The share of Gd replaced by In at which the lattice parameter a of GdScO3 (P-3m1) reaches 3.3965 Å, within 0.0090 Å, was determined by calculations with PBE in the unnamed plane-wave code. Only 0, 25, 50, 75 and 100 % are available as settings for these runs.

A value of 3.4487 Å was obtained from the first run, at 75 %. Too high a value was obtained, and one run does not show which way to go. A second run at 100 % gave 3.3969 Å. This lies within the tolerance, and the search was stopped after two runs.